Searching among films that contain indium for a target surface energy

Among 11 films that contain indium, we look for one with a surface energy of 0.692 J/m², within 0.040 J/m². Each candidate is calculated in turn, using r2SCAN in VASP.

The following table collects the mean nearest-neighbour distance of the candidates, as found in earlier calculations.

```json
[
  {"candidate": "LiInO2(110)", "crystal structure": "I4_1/amd", "film": "7.7 Å", "mean nearest-neighbour distance (Å)": 2.0373},
  {"candidate": "In2Ge(110)", "crystal structure": "antifluorite", "film": "7.2 Å", "mean nearest-neighbour distance (Å)": 2.9138},
  {"candidate": "ZnIn4P4S(11-20)", "crystal structure": "R3m", "film": "6.2 Å", "mean nearest-neighbour distance (Å)": 2.4545},
  {"candidate": "Ga2In3As3P2(11-20)", "crystal structure": "R3m", "film": "8.3 Å", "mean nearest-neighbour distance (Å)": 2.4741},
  {"candidate": "Al2InSb3(11-20)", "crystal structure": "P3m1", "film": "8.9 Å", "mean nearest-neighbour distance (Å)": 2.6892},
  {"candidate": "Al2InPN2(11-20)", "crystal structure": "P3m1", "film": "5.2 Å", "mean nearest-neighbour distance (Å)": 1.9616},
  {"candidate": "InAgSe2(11-20)", "crystal structure": "R-3m", "film": "5.9 Å", "mean nearest-neighbour distance (Å)": 2.6525},
  {"candidate": "Al2In3As3P2(010)", "crystal structure": "Cm", "film": "8.3 Å", "mean nearest-neighbour distance (Å)": 2.4326},
  {"candidate": "Ta4InTe4Se4(001)", "crystal structure": "F-43m", "film": "11.0 Å", "mean nearest-neighbour distance (Å)": 2.6093},
  {"candidate": "Ga3In2As5(010)", "crystal structure": "Cm", "film": "4.1 Å", "mean nearest-neighbour distance (Å)": 2.4390},
  {"candidate": "ScInN2(010)", "crystal structure": "Pmc2_1", "film": "12.2 Å", "mean nearest-neighbour distance (Å)": 2.0850}
]
```

Among films that contain indium, a larger mean nearest-neighbour distance has mostly gone together with a lower surface energy in earlier results, and we use this to choose. We calculate Ga2In3As3P2(11-20) first and obtain 0.636 J/m². The value is below the target, so we turn to a crystal with a smaller mean nearest-neighbour distance. For Ga3In2As5(010), at 2.4390 Å, the result is 0.503 J/m². The result for Ga3In2As5(010) moved away from the target, against the rule of thumb, so the mean nearest-neighbour distance is evidently not all that counts. We continue the search. To bring the value up, we pick Al2In3As3P2(010), whose mean nearest-neighbour distance of 2.4326 Å is smaller. This yields 0.716 J/m². The search is therefore over: this crystal meets the requirement.